We search 13 crystals of three elements for a volume per atom of 13.819 Å³, allowing 0.400 Å³. The volume per atom of each candidate is computed separately with PBEsol in the unnamed code.

The mean atomic masses of the candidates, known in advance, are:

\begin{tabular}{lrr}
\hline
candidate & structure & mean atomic mass (u) \\
\hline
LuPt4P2 & P4\_2/mnm & 145.3 \\
AlRu2Mo3 & P4/mmm & 86.2 \\
TiAl2W5 & P-4m2 & 127.6 \\
Cs3AlF6 & Fm-3m & 54.0 \\
PbSO4 & Pmn2\_1 & 50.5 \\
Zr2NbN3 & P-3m1 & 52.9 \\
AlIn3Sb4 & P3m1 & 107.3 \\
TiIrO4 & Cmmm & 50.7 \\
LaScO3 & Pnma & 46.4 \\
Sc2ZnGa & P4/mmm & 56.3 \\
W3TeO12 & Pmm2 & 54.4 \\
InAu6Sn & Fm-3m & 176.9 \\
HfW2C3 & P-3m1 & 97.0 \\
\hline
\end{tabular}

The choice is guided by earlier results for crystals of three elements: where the mean atomic mass is higher, the volume per atom is mostly larger as well.

We begin with LaScO3, which gives 13.065 Å³.

Too low. The next choice is Zr2NbN3, whose mean atomic mass of 52.9 u is higher, and its result is 11.330 Å³.

Contrary to the rule of thumb, the result for Zr2NbN3 is further from the target. So the mean atomic mass does not fully determine the outcome. The search goes on. Since the value is below the target, we turn to AlRu2Mo3, with a higher mean atomic mass of 86.2 u. It returns 14.521 Å³.

Since the value is above the target, we turn to W3TeO12, with a lower mean atomic mass of 54.4 u. It returns 13.730 Å³.

This is within the tolerance, so this crystal is the one sought.